The question is which of 9 crystals of four elements reaches an effective electron mass of 0.27 mₑ within 0.05 mₑ. Calculations with PBE in VASP 6.6.1 address one candidate at a time. Earlier calculations give the following values of band gap for the candidates.

```
candidate   structure  band gap (eV)
TiTaAlO6       P4_2nm           1.97
Na2AgBi3S6       C2/m           0.89
ZrHf2SiO8        Amm2           3.60
Sc2ZrHfO7      Cmc2_1           2.97
AlInSi2O7        C2/m           2.71
LaAgTeSe       P2_1/c           0.66
ScInCu2O4       P-31m           1.18
Zn4TeSe2S       I-42m           1.19
Mg2ZnCdTe4        R3m           1.11
```

Guide for the choice: in earlier results on crystals of four elements, those with a larger band gap mostly had a larger effective electron mass.

The first candidate is ScInCu2O4, with an effective electron mass of 0.62 mₑ. Too high. Next is Na2AgBi3S6, with the smaller band gap of 0.89 eV, giving 0.24 mₑ. This crystal satisfies the search for 0.27 mₑ. Total: two runs.